Finding the pressure at which ScInO3 (R3c) reaches a target change in volume per atom

To locate the pressure at which ScInO3 (R3c) attains a change in volume per atom of −9.139 % within 0.300 %, we performed PBEsol calculations in VASP 6.6.1 at several settings. The setup permits computations at 5, 10, 15 and 20 GPa, and no further settings are included in the series.

At 10 GPa, the starting point of the search, the result is −5.100 %.

Since the value is too high and a single point cannot indicate which way to proceed, a second run at 5 GPa follows. It gives −2.703 %.

A linear estimate based on the two latest runs puts the target near 18.4 GPa. Running at 20 GPa, the nearest available setting, we obtain −9.226 %.

Since this falls inside the tolerance, the search ends, after three runs in total.

The runs described above are listed in the table below in the order in which they were carried out.

```
pressure (GPa),change in volume (%)
10,-5.100
5,-2.703
20,-9.226
```